### What strain along [11-20] under uniaxial stress gives Ti2InC (P6_3/mmc) the mean nearest-neighbour distance we are after

Our target is a mean nearest-neighbour distance of 2.344 Å for Ti2InC (P6_3/mmc), within 0.001 Å, and the setting to vary is the strain along [11-20] under uniaxial stress. Each run is a PET-MAD-S 1.6 calculation in UPET. Only certain settings are open to the calculations here, namely 0, +0.75, +1.5 and +2.25 %.

Starting at 0 %, we obtain 2.347 Å.

The search began at an extreme setting, and the result came out too high. That leaves settings on one side only. Trying +1.5 % next gives 2.341 Å.

If the last two results are joined by a straight line, the target lies at about +0.75 %. The nearest setting available, +0.75 %, gives 2.344 Å.

Close enough to the target of 2.344 Å, that result ends the search.